Screening of crystals that contain antimony for a given volume per atom

Calculations with PBE+D3(BJ) in CP2K 2026.2 are made for one candidate at a time to find which of 8 crystals that contain antimony has a volume per atom of 34.98 Å³ to within 0.20 Å³.

Candidates and their known mean atomic masses:

| candidate | structure | mean atomic mass (u) |
|---|---|---|
| SrZn2Sb2 | P-3m1 | 92.4 |
| CdSnSbP | R3m | 96.0 |
| GaInSb2 | I-42d | 107.0 |
| Al2SbAs | R3m | 62.7 |
| Sb2Se3 | R-3m | 96.1 |
| AlIn2SbN2 | P3m1 | 67.7 |
| In4Sb3N | P3m1 | 104.8 |
| Ba2AgSb | Heusler | 126.1 |

Earlier results for crystals that contain antimony show that those with a higher mean atomic mass mostly have a larger volume per atom. This guides the choice of candidates.

Starting with Sb2Se3, the calculated volume per atom is 26.46 Å³.

The result is too low. Ba2AgSb, with a higher mean atomic mass (126.1 u), follows and gives 34.94 Å³.

The value agrees with 34.98 Å³ within tolerance, which identifies this crystal as the one being searched for.